The study seeks the biaxial strain in the (110) plane at which MgO (rock salt) has a band gap of 4.424 eV, within 0.020 eV. We run PBEsol in Quantum ESPRESSO to find it. Runs are available at -1, 0, +1 and +2 % and at no other setting.

The search begins at 0 %, which gives 4.634 eV. This is too high, and one run does not show which way to go, so we try -1 % next. It gives 4.725 eV.

A straight line through the two latest points meets the target near +2.3 %. At +2 %, the closest available setting, we obtain 4.227 eV. Drawing a straight line through the last two results places the target near +0.8 %. We take +1 %, the nearest setting we can use, and obtain 4.432 eV. The result lies within the tolerance, which ends the search after four runs.